Task: find the biaxial strain in the (100) plane at which Lu2AsPO8 (I-4m2) has a mean nearest-neighbour distance of 1.7206 Å (tolerance 0.0009 Å). Method: PBEsol, in VASP. Given: calculations can be carried out at -1.6, -0.8, 0, +0.8 and +1.6 % and at no intermediate or further setting.

Starting at 0 %: 1.7270 Å. The value so far is too high. Since stretching a crystal usually moves its atoms apart, the next setting is -1.6 %, on the side this indicates. It gives 1.7132 Å. By a straight line through the last two points, the target lies at about -0.74 %. Next run at -0.8 %, the nearest possible setting, gives 1.7201 Å. This is close enough to the target, and the search ends here after three runs.

The runs, in order of execution:

| strain (%) | mean nearest-neighbour distance (Å) |
|---|---|
| 0 | 1.7270 |
| -1.6 | 1.7132 |
| -0.8 | 1.7201 |